**Search over biaxial strain in the (001) plane for a chosen volume per atom of NbCd (Pmma)**

The aim was to find the biaxial strain in the (001) plane at which the volume per atom of NbCd (Pmma) reached 19.089 Å³, within 0.020 Å³. This was determined by calculations with r2SCAN in GPAW. The runs were restricted to the following settings: -0.5, 0, +0.5 and +1 %.

The search began at 0 %, where the calculation gave 18.979 Å³.

The result up to this point was too low. Because stretching a crystal usually gives it more volume, the setting was changed to +0.5 %. This gave 19.094 Å³. This lay within the tolerance, and no further settings were tried.